At which pressure does the volume per atom of Al6Cu2Rh (C2/m) come to 14.82 Å³, within 0.09 Å³? To answer this, PET-OMat-S calculations are run in UPET 0.3.1 at several settings. No run can be made at settings other than 0, 5, 10 and 15 GPa.

The starting point is 0 GPa, and the result there is 16.55 Å³. The current result is too high. Since pressure lowers the volume per atom, the next setting is chosen on the side that corrects this, which is 5 GPa. It gives 15.82 Å³. The last two results define a straight line that reaches the target at about 11.8 GPa. Since the closest setting available is 10 GPa, the next run uses it and gives 15.25 Å³. A straight line through the last two runs reaches the target at about 13.8 GPa. The nearest available setting is 15 GPa, which gives 14.77 Å³. This result is within the tolerance, so the search ends here.